Searching crystals of space group P6_3/mmc that contain fluorine for a target lattice parameter a

We want a crystal among 11 crystals of space group P6_3/mmc that contain fluorine whose lattice parameter a is 6.32 Å to within 0.01 Å. Each candidate is calculated separately with PBE+U in VASP. The mean atomic mass of each candidate is known in advance and given below.

| candidate | mean atomic mass (u) |
|---|---|
| K3ZnNi2F9 | 31.40 |
| Cs3Mn2F9 | 48.54 |
| K3Mn2NiF9 | 30.46 |
| Cs3Mn2FeF9 | 49.03 |
| Cs2KCr2F9 | 41.42 |
| Rb3MgFe2F9 | 37.56 |
| CsK2Mn3F9 | 36.46 |
| Cs2KNi2F9 | 42.38 |
| Cs3Zn2FeF9 | 50.42 |
| Cs3Mn2ZnF9 | 49.66 |
| CsK2Ni2F9 | 35.68 |

The choice follows a trend from earlier results for crystals of space group P6_3/mmc that contain fluorine: where the mean atomic mass is higher, the lattice parameter a is mostly larger as well. CsK2Mn3F9 is calculated first and gives 6.17 Å. The result lies below the target. A crystal with a higher mean atomic mass comes next, Cs2KCr2F9 (41.42 u), and gives 6.20 Å. Since the value falls short of the target, we pick Cs3Mn2FeF9, with a higher mean atomic mass of 49.03 u. Its result is 6.32 Å. The result meets the target, so this crystal ends the search.